# Required biaxial strain in the (001) plane for a given density of K3Nb2BiO9 (P4mm)

For K3Nb2BiO9 (P4mm) I looked for the biaxial strain in the (001) plane that gives a density of 5.31 g/cm³, accepting a deviation of up to 0.02 g/cm³. The calculations were done with PET-OMAD-S in UPET 0.3.1. The settings open to me are 0, +1.2, +2.4 and +3.6 %. Nothing in between can be run.

My first setting was 0 %, which gives 5.43 g/cm³. Status: the value is too high. From physics, stretching a crystal usually lowers its density. I therefore ran +1.2 % next, which returned 5.32 g/cm³. That meets the target within tolerance. I ended the search after two runs.